### Tuning the transverse strain of TaSiGe (I4mm) by strain along [110] under uniaxial stress

Target: a transverse strain of -0.202 % for TaSiGe (I4mm), with a tolerance of 0.020 %. The setting to vary is the strain along [110] under uniaxial stress, and the calculations use PBEsol in the unnamed plane-wave code. Only the settings -2, -1, +1 and +2 % are available, so the search is limited to these values.

First setting: +1 %. Result: -0.107 %. The value so far is too high. Since a crystal that is stretched in one direction usually shrinks across it, we move to +2 %, which gives -0.208 %. This meets the target of -0.202 % within the tolerance. The search is complete.